The ionisation energy of SnO (single layer) depends on the biaxial strain in its plane. Target: 5.261 eV, tolerance 0.020 eV. Each run is a PBE calculation in VASP 6.6.1. The calculations cover 0, +1.5, +3 and +6 %. No other settings are available.

We begin at 0 % and get 5.351 eV. The first run used a setting at the end of the range. Its result was too high. Only settings on one side remain. The next run uses +3 %. It gives 5.170 eV.

By a straight line through the last two results, the target lies at about +1.5 %. Closest setting: +1.5 %. It gives 5.260 eV. This is within the tolerance. The search ends after three runs.